We run CP2K 2026.2 with PBE at several values of the biaxial strain in the (001) plane until the in-plane stress of SrHF (half-Heusler) lies within 0.200 GPa of −1.435 GPa. We restrict the calculations to the settings -1.5, -0.75, +0.75 and +1.5 %, since the setup admits no others.

Starting at +0.75 %, we find 0.748 GPa. The current value is too high. Since more stretching needs more tensile stress, the search moves to −0.75 %, which gives −0.766 GPa.

A straight line through the last two runs reaches the target at about −1.41 %. The nearest available setting is −1.5 %, and it gives −1.565 GPa. This is close enough to the target of −1.435 GPa, and the protocol ends after three runs.